The search covers 12 crystals that contain bismuth. The goal is a density of 12.2 g/cm³, within 0.2 g/cm³. Each candidate is calculated in turn with PBEsol in GPAW 26.7.0. The mean atomic mass of each candidate is listed below. These values are already known.

```
candidate,structure,mean atomic mass (u)
Cr2AgBiO8,I-4,45.74
YGaRu3Bi,P-6m2,111.80
YCu3Bi2O6,C2/m,66.12
Ag5Bi3Sb4,Pmm2,137.78
BiAsO4,P2_1/c,57.98
KBiS2,P4/mmm,78.05
Ba2TaBiSe6,Fm-3m,113.84
Na6BiAs,P4/mmm,52.73
ScPb2BiO6,P4/mmm,76.43
RuBi2,Pnnm,173.01
CaMnBi2,P4/nmm,128.24
BaLaBiI8,C2,136.40
```

Among crystals that contain bismuth, those with a higher mean atomic mass mostly have a higher density. Earlier results show this. The search uses it. First comes Ba2TaBiSe6, with a density of 6.4 g/cm³. The result is below the target, so a crystal with a higher mean atomic mass comes next. This is RuBi2, with 173.01 u. Its result is 12.3 g/cm³. This is the crystal sought. The search took two runs.